**Finding the thickness of a film with (010) faces that gives TiB (Pnma) the wanted density of states near the Fermi level**

At which thickness of a film with (010) faces does the density of states near the Fermi level of TiB (Pnma) reach 0.581 states/eV per atom, within 0.008 states/eV per atom? I answer this question with r2SCAN calculations in VASP. The geometries were fixed in advance by a relaxation with PBEsol, and these calculations used them as they were. For this question, I am limited to 4.6, 6.1, 7.6 and 9.1 Å.

The first run, at 4.6 Å, gives 0.832 states/eV per atom. At the extreme setting I started from, the result was too high. With just one direction left open, 7.6 Å is next, and it gives 0.566 states/eV per atom. Somewhere between 4.6 Å and 7.6 Å the target must be reached, so I run 6.1 Å next. The result is 0.585 states/eV per atom. With 0.585 states/eV per atom at 6.1 Å, the target of 0.581 states/eV per atom is met after three runs.

Here, in the order in which I made them, are all the runs discussed so far.

| thickness (Å) | DOS within 0.2 eV of the Fermi level (states/eV per atom) |
|---|---|
| 4.6 | 0.832 |
| 7.6 | 0.566 |
| 6.1 | 0.585 |